Finding a crystal with a wanted minimum optical phonon frequency among crystals of three elements

Here we look for a crystal with a minimum optical phonon frequency of 101.9 cm⁻¹, within 4.0 cm⁻¹, among 11 crystals of three elements. One candidate at a time is calculated with revPBE+D3 using SIESTA.

The mean atomic mass of each candidate is already known, as listed in the table below.

\begin{tabular}{lrr}
\hline
candidate & structure & mean atomic mass (u) \\
\hline
Al5SbP4 & I-4 & 38 \\
SrSnO3 & Imma & 51 \\
Sr2CaO3 & P-3m1 & 44 \\
Zn2CdTe3 & C222\_1 & 104 \\
Zn2SeS & P-4m2 & 60 \\
Al5BiP4 & I-4 & 47 \\
MgAgP & Pnma & 54 \\
GaIn2Sb3 & I-4m2 & 111 \\
AlGaO3 & R3c & 29 \\
InCuSe2 & I-42d & 84 \\
RbLuSe2 & R-3m & 105 \\
\hline
\end{tabular}

What do earlier results for crystals of three elements tell us? Mostly, a higher mean atomic mass goes together with a lower minimum optical phonon frequency, and we will let this guide the choice.

First on the list is AlGaO3, which gives a minimum optical phonon frequency of 183.5 cm⁻¹. Because the result is too high, we choose InCuSe2, whose mean atomic mass of 84 u is higher. Its result is 44.7 cm⁻¹. Next, we draw a straight line through the last two results. It meets the target near a mean atomic mass of 61 u, so we take Zn2SeS, the closest remaining candidate at 60 u, and get 70.8 cm⁻¹. A straight line through the last two results puts the target at a mean atomic mass of about 31 u. Among the crystals left, Al5SbP4 comes nearest (38 u), and it gives 119.5 cm⁻¹. Using a straight line through the two latest results, the estimate is a mean atomic mass of about 46 u. Of the candidates left, Al5BiP4 (47 u) is closest, and its result is 99.9 cm⁻¹. This is the crystal we were looking for, so the search is finished.